## Selecting from crystals of space group P-6m2 by density of states near the Fermi level

We look for a crystal among 11 crystals of space group P-6m2 whose density of states near the Fermi level is 0.727 states/eV per atom, to within 0.020 states/eV per atom. Each candidate is calculated in turn with PBE+D3(BJ), using the unnamed code. For each candidate, the mean nearest-neighbour distance is already known from previous calculations. The values are:

| candidate | mean nearest-neighbour distance (Å) |
|---|---|
| ScNbTe4 | 2.8527 |
| TiReTe2S2 | 2.5756 |
| NbPF | 2.4151 |
| YPTe2Se2 | 2.8229 |
| YVTe2Se2 | 2.7775 |
| GaAuSeS | 2.4322 |
| ReWS4 | 2.4018 |
| NbWS4 | 2.4360 |
| ScNbSe4 | 2.6471 |
| ZrReS4 | 2.4751 |
| NbPI | 2.6646 |

Since earlier results for crystals of space group P-6m2 show that a larger mean nearest-neighbour distance mostly goes with a higher density of states near the Fermi level, the mean nearest-neighbour distance serves as a guide in this search. Starting with NbPI, we obtain a density of states near the Fermi level of 0.604 states/eV per atom. This is too low, so a crystal with a larger mean nearest-neighbour distance is next: YVTe2Se2, whose mean nearest-neighbour distance is 2.7775 Å. It gives 0.714 states/eV per atom. Since this is within the tolerance of the target, no further crystals need to be examined.